Among 13 crystals of four elements, a crystal with a volume per atom of 31.54 Å³, within 0.80 Å³, was sought. Candidates were calculated one after another with SevenNet-0 in SevenNet 0.13.0.

Each candidate was listed with its mean atomic mass, which was known beforehand.

| candidate | structure | mean atomic mass (u) |
|---|---|---|
| YNi2B2C | I4/mmm | 39.99 |
| CdNiAu3Se4 | P-43m | 119.77 |
| TiFeCoNi | P4mm | 55.33 |
| Sc3CdAg2Sn3 | Amm2 | 91.02 |
| SiGeSnO6 | P1 | 35.05 |
| NaLaZr2O6 | Pmm2 | 44.03 |
| TiNbAlC | P6_3mc | 44.94 |
| Sn4PbTe4S | R3m | 122.45 |
| Ba4ZnCdSn2 | R-3m | 120.57 |
| Hf3CoNiSi3 | Amm2 | 92.17 |
| HfTi2WO8 | Pm | 48.84 |
| AlTlAsP | P3m1 | 84.31 |
| Al5SbP2N2 | R3m | 34.66 |

In earlier results for crystals of four elements, those with a higher mean atomic mass had mostly shown a larger volume per atom. The candidates were selected on this basis. The search started with CdNiAu3Se4, for which the result was 25.88 Å³. A result that low called for a higher mean atomic mass. The next candidate, Sn4PbTe4S, with a mean atomic mass of 122.45 u, gave 31.72 Å³. This crystal was the one sought, and no further candidates were examined.